### A search among crystals that contain beryllium for a chosen formation energy

The task is to identify, from 12 crystals that contain beryllium, a crystal whose formation energy equals -2.231 eV/atom within 0.080 eV/atom. I proceed candidate by candidate, calculating the formation energy with MACE-MPA-0 in MACE. Earlier calculations provide the mean nearest-neighbour distance of every candidate, and I collect them here.

```json
[
  {"candidate": "BeGaCo2", "structure": "Heusler", "mean nearest-neighbour distance (Å)": 2.38},
  {"candidate": "Mg3BeGe4P8", "structure": "C2", "mean nearest-neighbour distance (Å)": 2.34},
  {"candidate": "Be3P2", "structure": "Ia-3", "mean nearest-neighbour distance (Å)": 2.17},
  {"candidate": "Be2CoNi", "structure": "Heusler", "mean nearest-neighbour distance (Å)": 2.25},
  {"candidate": "VBeAg2Se4", "structure": "I-4", "mean nearest-neighbour distance (Å)": 2.38},
  {"candidate": "Be4TeSe3", "structure": "P-43m", "mean nearest-neighbour distance (Å)": 2.30},
  {"candidate": "Be3B2O6", "structure": "P4_2/mnm", "mean nearest-neighbour distance (Å)": 1.55},
  {"candidate": "ZnBe3Te2S2", "structure": "R3m", "mean nearest-neighbour distance (Å)": 2.31},
  {"candidate": "CrBeN2", "structure": "P6_3/mmc", "mean nearest-neighbour distance (Å)": 1.92},
  {"candidate": "BeAl", "structure": "CsCl type", "mean nearest-neighbour distance (Å)": 2.52},
  {"candidate": "BeGa2O4", "structure": "P2_1/m", "mean nearest-neighbour distance (Å)": 1.75},
  {"candidate": "Zn3BeO4", "structure": "Cm", "mean nearest-neighbour distance (Å)": 1.83}
]
```

In earlier results for crystals that contain beryllium, the mean nearest-neighbour distance and the formation energy have mostly risen together, a larger mean nearest-neighbour distance going with a higher formation energy. I follow this trend in picking the next candidate.

The first candidate is Zn3BeO4, with a formation energy of -1.808 eV/atom.

As the value is too high, I went on to BeGa2O4, whose mean nearest-neighbour distance of 1.75 Å is smaller. The calculation gives -2.241 eV/atom.

This crystal is the one sought, and two runs were enough to find it.